**Share of Se replaced by S and the lattice parameter a of Mg3ZnSe4 (Cm)**

The task is to find the share of Se replaced by S that brings the lattice parameter a of Mg3ZnSe4 (Cm) to 15.30 Å. A deviation of up to 0.04 Å is accepted. We use PET-OMAD-S in UPET 0.3.1. We can compute results at 0, 25, 50, 75 and 100 %, and at no other setting.

First, a run at 25 %. It gives 15.06 Å.

This is too low. One run does not show which way to go. So a second run is made at 75 %. It gives 14.64 Å.

The last step went the wrong way. Going to 0 % instead gives 15.29 Å.

This is close enough to the target of 15.30 Å. The search stops here.